A bulk modulus of 229 GPa, to within 7 GPa, is the aim of a search among 13 crystals that contain tin. Candidates are calculated one at a time with r2SCAN in VASP 6.6.1.

The table below lists the mean nearest-neighbour distance of the candidates as known from earlier calculations.

```
candidate,mean nearest-neighbour distance (Å)
SnNF (half-Heusler),2.25
In2CdSnAs4 (I-42m),2.63
Mg4GeSn (P4/mmm),2.82
LaSnPb2 (P4/mmm),3.46
ZrFe2Sn (Heusler),2.68
Ga2CdSnAs4 (I-42m),2.52
SiSn2N4 (spinel),1.92
SnO2 (fluorite),2.20
Ge7Sn (P-43m),2.50
Cd2Sn2AsP3 (C2),2.55
ZrCo2Sn (Heusler),2.71
MnNi6Sn (Fm-3m),2.57
SiSn3 (P-4m2),2.69
```

Earlier results for crystals that contain tin indicate that a larger mean nearest-neighbour distance mostly comes with a lower bulk modulus, and the candidates are chosen with this in mind.

For Mg4GeSn, taken first, the bulk modulus is found to be 51 GPa. As the value is too low, SiSn2N4 is calculated next, its mean nearest-neighbour distance being smaller at 1.92 Å. The result is 230 GPa. With this result, the search is concluded. This crystal meets the target.